Our goal is an in-plane stress of −2.1 GPa for ZnGa2CdCu2S6 (P1), within 0.4 GPa, and the setting we can change is the biaxial strain in the (001) plane. We find it by running r2SCAN calculations in the unnamed code. To answer this, we work with a short list of settings: -2.4, -1.2, +1.2 and +2.4 %. No other settings can be used for the runs.

Our first calculation is at +2.4 %, and the result is 3.5 GPa.

Let us use what we know from physics. The current value is too high, and more stretching needs more tensile stress. That points us toward +1.2 %, and the calculation gives 1.8 GPa.

The last two runs define a straight line, and that line reaches the target near −1.6 %. The closest setting on offer is −1.2 %. It gives −1.9 GPa.

This run, at −1.2 %, gives −1.9 GPa and so meets the target. We are done after three runs.